This memo tracks a search: for HfN (rock salt), what pressure brings the Drude plasma energy to 9.399 eV within 0.007 eV? Each run uses PBEsol in ABINIT 10.8.3. The settings available for runs are 0, 1.5, 3 and 6 GPa, and only those.

We start at 0 GPa and get 9.347 eV.
Too low at the very first setting, which was already at the edge of the range. So the search can only continue on one side, and 3 GPa is the next stop. It returns 9.419 eV.
From the last two runs, a linear estimate lands at about 2.2 GPa. The closest setting we can use is 1.5 GPa. Result: 9.383 eV.
This one does not converge on a setting. The target, 9.399 eV, lies between what 1.5 GPa and 3 GPa give, and both are outside the tolerance. 1.5 GPa comes closest with 9.383 eV. Linear interpolation suggests about 2.2 GPa would hit it.